## Adjusting the pressure to reach a target minimum direct gap in BaTi2PbO6 (Amm2)

Our goal is a minimum direct gap of 3.401 eV for BaTi2PbO6 (Amm2), within 0.020 eV, and the setting we can change is the pressure. We find it by running HSE06 calculations in VASP. These calculations did not relax the structures themselves. The structures had already been relaxed with PBEsol. To answer this, we work with a short list of settings: 0, 3, 6 and 9 GPa. No other settings can be used for the runs.

To start, we run the calculation at 0 GPa. It gives 3.720 eV. With 6 GPa, the next run gives 3.405 eV. We chose this setting because the first run, made at one end of the range, gave a value that was too high, which leaves only the settings on one side. This is close enough to the target of 3.401 eV, so the search ends after two runs.